At which biaxial strain in the (010) plane does the volume per atom of Ga3Sb2P (Imm2) reach 24.14 Å³, within 0.06 Å³? We answer this with r2SCAN+rVV10 calculations in VASP. Calculations are available only at -3.6, -2.4, -1.2 and 0 %.

At 0 %, the result is 25.42 Å³. The value is too high. Since stretching a crystal usually gives it more volume, the next setting is -2.4 %, which gives 24.55 Å³. A linear estimate from the last two runs points to about -3.5 %. We run the nearest setting, -3.6 %, and obtain 24.15 Å³. This satisfies the tolerance, and the search is complete after three runs.